Calculations with PBEsol in VASP are used to identify which of 11 films that contain arsenic reaches an ionisation energy of 4.85 eV, within 0.02 eV. The candidates are treated one at a time. Each candidate's mean nearest-neighbour distance is known from earlier work of this kind and is shown in the following table.

```
candidate,crystal structure,film,mean nearest-neighbour distance (Å)
MgAs2O6(100),P4_2/mnm,6.7 Å,1.8041
AlGa2Sb2As(11-20),P3m1,6.4 Å,2.5535
Ga5Sb4As(010),Cm,4.3 Å,2.5315
InAs(110),zinc blende,8.6 Å,2.6205
Al6SbAs5(10-10),P31m,18.3 Å,2.4611
Ga3AsP2(110),Cmc2_1,7.6 Å,2.3336
Al3SbAs2(11-20),P3m1,10.3 Å,2.4811
Al2GaSbAs2(11-20),P3m1,8.3 Å,2.4807
Zn3AsP5(001),–,"14 Å, As at the surface",2.2376
Al6Sb3AsP2(010),Cm,12.4 Å,2.4492
Al3GaBiAs3(11-20),R3m,10.3 Å,2.4833
```

In films that contain arsenic, as earlier calculations show, a larger mean nearest-neighbour distance mostly coincides with a lower ionisation energy. The search takes this tendency as its guide. Calculated first, Ga3AsP2(110) has an ionisation energy of 5.39 eV. Since the value is too high, the next candidate should have a larger mean nearest-neighbour distance. Al6Sb3AsP2(010), with 2.4492 Å, gives 4.93 eV. Linear estimation gives a mean nearest-neighbour distance of about 2.4693 Å for the target. Among the candidates left, Al6SbAs5(10-10) lies nearest at 2.4611 Å, and its result is 5.15 eV. Here the rule of thumb fails: Al6SbAs5(10-10) moves the result away from the target, showing that the mean nearest-neighbour distance does not tell the whole story. The search carries on. Since the value is too high, the next candidate should have a larger mean nearest-neighbour distance. Ga5Sb4As(010), with 2.5315 Å, gives 4.89 eV. The target should lie near a mean nearest-neighbour distance of 2.5423 Å, by a straight line through the last two results. AlGa2Sb2As(11-20) has 2.5535 Å, the nearest value left. The calculation gives 4.86 eV. With this value close to 4.85 eV, the search has found its crystal after five runs.